The task is to find which of 8 point defects in crystals that contain tungsten has a change in volume per atom of 0.685 %, within 0.100 %. For this, the change in volume per atom of one candidate after another is calculated with r2SCAN+D3(BJ), using VASP.

Before the search is started, the known values of distance to the site's neighbours for the candidates are listed, taken from earlier calculations.

<table>
<tr><th>candidate</th><th>crystal structure</th><th>defect</th><th>mean distance to neighbours (Å)</th></tr>
<tr><td>WMoSe4</td><td>Pmmn</td><td>6.25% Bi</td><td>2.8581</td></tr>
<tr><td>W3MoTe2Se6</td><td>Pmm2</td><td>Sb-doped, cell of 24 atoms</td><td>2.7528</td></tr>
<tr><td>WMoTe2SeS</td><td>Cm</td><td>Sn-doped, cell of 24 atoms</td><td>2.7893</td></tr>
<tr><td>W4TeSe6S</td><td>P3m1</td><td>Br-doped, cell of 48 atoms</td><td>2.6429</td></tr>
<tr><td>NbWMo2Se8</td><td>Pmm2</td><td>As-doped, cell of 24 atoms</td><td>2.5518</td></tr>
<tr><td>W2TeSe2S</td><td>P3m1</td><td>Br-doped, cell of 24 atoms</td><td>2.6691</td></tr>
<tr><td>NbW3SeS7</td><td>P3m1</td><td>P-doped, cell of 36 atoms</td><td>2.4161</td></tr>
<tr><td>WMo3S8</td><td>Imm2</td><td>Fe-doped, cell of 24 atoms</td><td>2.3436</td></tr>
</table>

For point defects in crystals that contain tungsten, the distance to the site's neighbours and the change in volume per atom have mostly risen together in earlier results: a larger distance to the site's neighbours went with a larger change in volume per atom. The next candidate is chosen on this basis.

1. The first candidate is Fe-doped WMo3S8, for which a change in volume per atom of -0.358 % is obtained.
2. The value is too low. The next candidate is therefore As-doped NbWMo2Se8, whose distance to the site's neighbours of 2.5518 Å is larger, and -0.158 % is found for it.
3. A larger distance to the site's neighbours should bring the value up, so Br-doped W2TeSe2S is chosen, with 2.6691 Å. Its result is 0.749 %.

This result lies within the tolerance, and the search among the crystals is stopped here after three runs.